The task is to find the pressure at which Al4SbAs3 (R3m) has a lattice parameter c of 40.414 Å, to within 0.070 Å. The calculations use SevenNet-0 in SevenNet 0.13.0. Only the settings 0, 2, 4 and 8 GPa are available for runs.

The first run, at 0 GPa, gives 40.780 Å. It is known that pressure usually shortens the lattice parameters. The value so far is too high, so the next run uses 2 GPa, with a result of 40.382 Å. The result lies within the tolerance, and the target of 40.414 Å is met after two runs. An interpolation between the runs places exactly 40.414 Å at about 1.84 GPa.